The task is to find, among 8 crystals of space group R3m, one with a basal-plane lattice thermal conductivity at 300 K within 1 W/(m K) of 21 W/(m K). Each candidate requires a separate PET-OMat-S calculation in UPET. Values of transverse speed of sound for the candidates, from earlier calculations:

<table>
<tr><th>candidate</th><th>transverse speed of sound (km/s)</th></tr>
<tr><td>Al4CdAs4Te</td><td>2.7</td></tr>
<tr><td>Al5SbAs3P</td><td>3.3</td></tr>
<tr><td>Al4CdAs4S</td><td>3.0</td></tr>
<tr><td>In4SbAs2P</td><td>2.1</td></tr>
<tr><td>Ga4SbAs2P</td><td>2.7</td></tr>
<tr><td>Zn5TeSeS3</td><td>2.4</td></tr>
<tr><td>Al4SbAs2P</td><td>3.2</td></tr>
<tr><td>Al4As3P</td><td>3.5</td></tr>
</table>

Rule from earlier results, limited to crystals of space group R3m: a higher transverse speed of sound mostly goes with a higher basal-plane lattice thermal conductivity at 300 K. This rule guides the choice.

The first candidate is Al4As3P, with a basal-plane lattice thermal conductivity at 300 K of 54 W/(m K). The result exceeds the target. The next candidate has a lower transverse speed of sound: Zn5TeSeS3 (2.4 km/s), giving 8 W/(m K). Too low. Next: Ga4SbAs2P, with a higher transverse speed of sound (2.7 km/s). Result: 17 W/(m K). The result falls short of the target. The next candidate has a higher transverse speed of sound: Al4CdAs4S (3.0 km/s), giving 21 W/(m K). This crystal is the one sought, and the search ends after four runs.